Finding the biaxial strain in the (0001) plane that gives AlIn3Sb3N (R3m) a chosen volume per atom

Calculations with PBEsol in the unnamed code are used to find out at which biaxial strain in the (0001) plane the volume per atom of AlIn3Sb3N (R3m) equals 26.57 Å³, within 0.06 Å³. Only the following settings are available for runs: -1.2, 0, +1.2 and +2.4 %.

We begin at 0 % and obtain 27.01 Å³. Our current result is too high. We know that stretching a crystal usually gives it more volume, and this tells us to move to -1.2 %. There the value is 26.60 Å³. We have reached the target of 26.57 Å³ within the tolerance, which ends the search.